**The volume per atom of ZrTaPb2O6 (P4/mmm) as a function of biaxial strain in the (001) plane**

At which biaxial strain in the (001) plane does the volume per atom of ZrTaPb2O6 (P4/mmm) come to 13.638 Å³, within 0.020 Å³? We answer this with r2SCAN calculations in VASP 6.6.1. Runs are available at -2.25, -1.5, -0.75 and 0 % and at no other setting.

Our first run uses 0 % and returns 13.920 Å³. With the value too high, the study turns to the side that the physics favours, because stretching a crystal usually gives it more volume. It runs -1.5 % and obtains 13.640 Å³. With this the search reaches 13.638 Å³ within the tolerance and stops.